Using PBE in GPAW, we search for the thickness of a film with (110) faces at which the band gap of GaAs (zinc blende) equals 0.7 eV within 0.1 eV. You can only run the calculation at the following settings: 4.1, 8.2, 12.2 and 16.3 Å.

The calculation at 4.1 Å comes out at 1.5 eV. With 12.2 Å, the next run gives 0.9 eV. This is the only direction left, because the first run used the last setting at one end of the range and its value was too high.

This is an improvement, but not yet enough, so we continue to 16.3 Å and get 0.7 eV. That meets the target of 0.7 eV within the tolerance, and the search ends.

The table below lists all the runs described above, in the order in which they were made.

```
thickness (Å)  band gap (eV)
4.1                      1.5
12.2                     0.9
16.3                     0.7
```